# Solution sheet: density of crystals that contain silicon

Which of 16 crystals that contain silicon has a density of 11.6 g/cm³, within 0.3 g/cm³? The density is calculated for one candidate at a time, with r2SCAN in the unnamed code. Known values of the mean atomic mass for all candidates:

```json
[
  {"candidate": "Zr3Mn3Ir3SiGe2", "structure": "Imm2", "mean atomic mass (u)": 99.0},
  {"candidate": "ZrWSiN", "structure": "R3m", "mean atomic mass (u)": 79.3},
  {"candidate": "HfVSi2", "structure": "Pmmm", "mean atomic mass (u)": 71.4},
  {"candidate": "LaIr3Si2", "structure": "P6/mmm", "mean atomic mass (u)": 128.6},
  {"candidate": "Cu6SiO8", "structure": "F-43m", "mean atomic mass (u)": 35.8},
  {"candidate": "PdIr3Si4", "structure": "Pm", "mean atomic mass (u)": 99.4},
  {"candidate": "HfTi2NiSi4", "structure": "Pm", "mean atomic mass (u)": 55.7},
  {"candidate": "SrAlSiH", "structure": "P3m1", "mean atomic mass (u)": 35.9},
  {"candidate": "Si4Ge3C", "structure": "P-43m", "mean atomic mass (u)": 42.8},
  {"candidate": "Sr3MgSi8", "structure": "R32", "mean atomic mass (u)": 42.7},
  {"candidate": "ZrMoSi2", "structure": "R-3m", "mean atomic mass (u)": 60.8},
  {"candidate": "GaCuSiSe4", "structure": "I-4", "mean atomic mass (u)": 68.2},
  {"candidate": "VCo2Si2", "structure": "I4/mmm", "mean atomic mass (u)": 45.0},
  {"candidate": "ZrRuSiN", "structure": "R3m", "mean atomic mass (u)": 58.6},
  {"candidate": "VMoSiGe3", "structure": "Cm", "mean atomic mass (u)": 65.5},
  {"candidate": "Si7GeSn2", "structure": "Cm", "mean atomic mass (u)": 50.7}
]
```

Earlier results for crystals that contain silicon show that a higher mean atomic mass mostly goes with a higher density. We use this to choose. The first candidate is HfVSi2. Its density comes out as 7.9 g/cm³. This is too low, so we need a higher mean atomic mass. PdIr3Si4 has 99.4 u. Its result is 11.5 g/cm³. This crystal fits. The search stops here.